Dependence of the density of states near the Fermi level of YAg2 (I4/mmm) on thickness of a film with (100) faces

The target is a density of states near the Fermi level of 0.806 states/eV per atom for YAg2 (I4/mmm), within 0.020 states/eV per atom. The corresponding thickness of a film with (100) faces is located by a sequence of LDA calculations in VASP 6.6.1. Only the settings 3.6, 5.4, 7.3 and 9.1 Å are accessible to the calculations.

The first run, at 3.6 Å, gives 0.880 states/eV per atom. The search began at an extreme of the available settings. The value obtained there was too high, which leaves only settings on one side. Of these, 7.3 Å is taken next and gives 0.661 states/eV per atom. Since the results at 3.6 Å and 7.3 Å bracket the target, an intermediate setting, 5.4 Å, is chosen next. The value there is 0.806 states/eV per atom. Since this is within the tolerance, the search terminates here, having required three runs.